Among 12 crystals of space group R-3m, we look for an elastic constant C11 of 350.31 GPa within 8.00 GPa. Candidates are run one after another with PET-OMAD-S+D3(BJ) in UPET 0.3.1.

For each candidate, the volume per atom from earlier calculations is as follows.

```
candidate  volume per atom (Å³)
ScAl2GaN4                 9.086
Sc5Al2N7                 10.083
Si3Ge3N8                  8.920
Y3Sc2N5                  12.703
YInN2                    13.042
ZnSiN2                    8.333
Sc6GaN7                  10.604
GaInN2                   10.770
ScInN2                   11.557
Sc6AlN7                  10.456
YScAl2N4                 10.225
Sc3In2N5                 11.428
```

For crystals of space group R-3m, earlier results mostly pair a larger volume per atom with a lower elastic constant C11. Candidates are picked with this in mind.

We start with ZnSiN2, which gives 545.26 GPa. Too high. Moving to a larger volume per atom, we try ScInN2 (11.557 Å³) and get 391.11 GPa. A straight line through the last two results puts the target at a volume per atom of about 12.410 Å³. Of the candidates left, Y3Sc2N5 comes nearest with 12.703 Å³, and it gives 354.14 GPa. That matches the target of 350.31 GPa, and the search among crystals stops here.